Calculations with PBEsol in VASP are carried out on 12 crystals that contain phosphorus, one at a time, to find one with a minimum direct gap of 3.648 eV, within 0.100 eV.

The table below lists the previously calculated volume per atom for each of the candidates.

```
candidate,volume per atom (Å³)
Ta2NbPO10 (Cm),11.473
NaPN2 (I-42d),10.809
K4HgP2 (R-3m),34.903
Ba2BiPO6 (Fm-3m),13.387
Al2Ga3Sb3P2 (Imm2),25.102
SnPN3 (Amm2),13.762
Ca2ZnP2 (I4/mmm),25.127
Ag2PbP2O7 (P-1),13.707
Ga8As5P3 (Amm2),21.653
Zn3P2O8 (P2_1/c),12.326
Ga3PO7 (R3m),11.115
Ga4InP5 (Cm),21.045
```

Earlier results for crystals that contain phosphorus show that those with a larger volume per atom mostly have a smaller minimum direct gap. This relation is used to guide the choice of candidates.

The first calculation is carried out for Ag2PbP2O7 and yields a minimum direct gap of 2.111 eV. This is too low, so a crystal with a smaller volume per atom is chosen next: NaPN2, with a volume per atom of 10.809 Å³. It gives 4.783 eV. A straight line through the last two results places the target at a volume per atom of about 12.040 Å³. Of the remaining candidates, Zn3P2O8 comes closest, at 12.326 Å³, and gives 3.691 eV. This crystal is therefore the one sought, and the search ends after three runs.